For Cu2HgSnSe4 (I-4), runs with PBEsol+D3(BJ) in SIESTA search for the biaxial strain in the (001) plane that brings the volume per atom to 24.105 Å³, within 0.020 Å³. Sampling is restricted to -2, -1, 0 and +1 %, with nothing in between.

The search begins at +1 %, with a result of 24.352 Å³. So far the result is too high. Because stretching a crystal usually gives it more volume, the search turns to -1 %. The run there gives 24.093 Å³. The target of 24.105 Å³ is met within the tolerance, and the search is complete after two runs.